Calculations with HISS in the unnamed code are used to find the pressure at which Lu2BiN (P4/nmm) has a lattice parameter c of 8.801 Å, to within 0.020 Å. At settings other than 0, 2, 4 and 8 GPa, no runs could be done.

Starting at 0 GPa gives a value of 8.887 Å.

Up to this point the value was too high. It is known that pressure usually shortens the lattice parameters, so the search moved to 2 GPa and obtained 8.795 Å.

This is within the tolerance, so the search ended after two runs.

An interpolation between the runs gives about 1.87 GPa as the setting for exactly 8.801 Å.